### Protocol: finding a chosen ionisation energy within a set of films that contain barium

Out of 15 films that contain barium we seek one whose ionisation energy is 5.855 eV to within 0.200 eV, computing the ionisation energy for one candidate at a time with PBE in Quantum ESPRESSO. The table below summarises the band gap for each candidate, taken from earlier calculations.

\begin{tabular}{lrrr}
\hline
candidate & crystal structure & film & band gap (eV) \\
\hline
BaF2(111) & fluorite & 14.4 Å & 6.1 \\
BaO2(001) & I4/mmm & 10.4 Å & 2.5 \\
Ba2LaNbO6(010) & C2/m & 9.2 Å & 2.1 \\
BaCdSbF(100) & P4/nmm & 9.3 Å & 0.8 \\
BaSrF4(11-20) & R-3m & 6.5 Å & 5.2 \\
BaClF(100) & P4/nmm & 6.6 Å & 4.7 \\
Ba2ScTaS6(11-20) & R-3 & 14.1 Å & 1.0 \\
Ba2SnO4(001) & I4/mmm & 6.7 Å & 2.2 \\
BaCl2(010) & Pnma & 9.4 Å & 5.1 \\
BaCd2TeC(11-20) & P3m1 & 4.4 Å & 0.7 \\
BaSrO2(11-20) & R-3m & 7.6 Å & 1.7 \\
Ba2YNbO6(110) & Fm-3m & 9.0 Å & 2.3 \\
Ba2CaOsO6(110) & Fm-3m & 6.0 Å & 0.2 \\
BaBrCl(100) & P4/nmm & 4.9 Å & 5.2 \\
BaSrCl2F2(110) & Imma & 8.6 Å & 5.1 \\
\hline
\end{tabular}

Earlier results for films that contain barium show that those with a larger band gap mostly have a higher ionisation energy. This guides the choice of the next candidate.

We start with Ba2SnO4(001). Its ionisation energy comes out as 3.583 eV.

The value is too low, so the search turns to a larger band gap: BaSrCl2F2(110), at 5.1 eV, gives 6.475 eV.

Assuming a linear relation through the last two results, the target corresponds to a band gap of about 4.5 eV. The remaining candidate closest to this is BaClF(100), with a band gap of 4.7 eV, and it yields 5.988 eV.

The deviation is within the tolerance. The crystal sought has therefore been found after three runs.